**Screening crystals that contain vanadium by their shear modulus**

Here 9 crystals that contain vanadium are checked one at a time for a shear modulus of 91.0 GPa, to within 3.0 GPa, using MACE-MPA-0+D3(BJ) in MACE 0.3.16. We have the volume per atom for all candidates from earlier calculations. They are listed here.

| candidate | structure | volume per atom (Å³) |
|---|---|---|
| Li2NbVO6 | R-3 | 10.11 |
| VCu3Se3S | R3m | 20.17 |
| VAlO4 | Cmmm | 9.47 |
| Hf2TiVO8 | Cm | 13.37 |
| VGaO4 | Cmmm | 10.12 |
| TiVO4 | P2_1/m | 16.74 |
| VSnS4 | P3m1 | 19.67 |
| ErYV2O8 | I-4 | 11.99 |
| Li2TaVO6 | R-3 | 10.04 |

We can use a trend seen before in crystals that contain vanadium: a larger volume per atom mostly comes with a lower shear modulus. It points to the next candidate.

First up is Li2TaVO6, with a shear modulus of 99.9 GPa.

The last result sits above the target. Next comes VGaO4, with its larger volume per atom of 10.12 Å³, and it gives 85.0 GPa.

That is too low, so next is a crystal with a smaller volume per atom. This is Li2NbVO6, at 10.11 Å³, and it gives 88.9 GPa.

That fits the target of 91.0 GPa. The crystal is found after three runs.